The question addressed here is what share of Hf replaced by Zr gives Hf4NbC3N2 (Imm2) a lattice parameter a of 3.264 Å, within 0.003 Å. It is answered by a sequence of r2SCAN calculations in VASP. Calculations are available only at the following settings: 0, 25, 50, 75 and 100 %.

The first run, at 25 %, gives 3.250 Å. As the result falls short of the target and the direction of change is not yet known, a further run follows at 50 %, giving 3.257 Å. Linear estimation from the two latest results suggests a setting of about 75 %. The nearest one available, 75 %, returns 3.272 Å. Between the neighbouring settings 50 % and 75 % the result passes the target of 3.264 Å, but neither setting comes within the tolerance. The setting 50 % gives the closest value, 3.257 Å. Interpolating linearly, the target would be reached at roughly 62 %.